This part of the report searches for the share of Zr replaced by Hf that gives ZrSi (Cmcm) a lattice parameter b of 9.9481 Å, within 0.0060 Å, based on calculations with PBE in VASP. Only the settings 0, 12.5, 62.5, 87.5 and 100 % were available for the runs.

I started with a run at 87.5 %, which gives 9.8546 Å. This value is lower than the target, and to find out which way to go a second run was made at 12.5 %, which gives 9.9448 Å. Finally, 12.5 % gives 9.9448 Å, meeting the target of 9.9481 Å after two runs.